# A volume per atom to order: picking from crystals that contain sodium

Which of 12 crystals that contain sodium has a volume per atom of 26.903 Å³, within 0.700 Å³? To find out, the volume per atom is calculated with PET-MAD-S 1.6 in UPET 0.3.1, one candidate at a time.

We already have the mean atomic mass of each crystal, as listed here.

| candidate | structure | mean atomic mass (u) |
|---|---|---|
| NaBiO3 | R-3 | 56 |
| NaInBr4 | R-3m | 76 |
| NaNbSe2 | P6_3/mmc | 68 |
| Na2AlIn | I-4m2 | 47 |
| Na6ZnGa2 | R-3m | 38 |
| Na6BiSb | P-6m2 | 59 |
| NaNbN2 | R-3m | 36 |
| Na2MoO4 | spinel | 29 |
| Na4PI2N | P3m1 | 49 |
| Cs2NaSbCl6 | P4/mmm | 62 |
| NaAgCl2 | R-3m | 50 |
| NaBr | NiAs type | 51 |

A pattern from earlier results for crystals that contain sodium helps here: those whose mean atomic mass is higher mostly have a volume per atom that is larger.

First up is Cs2NaSbCl6, which gives 31.528 Å³. Since the result is too high, the search turns to NaBr, whose mean atomic mass is lower at 51 u. Its result is 27.058 Å³. The value lies within the tolerance, which makes this crystal the answer to the search.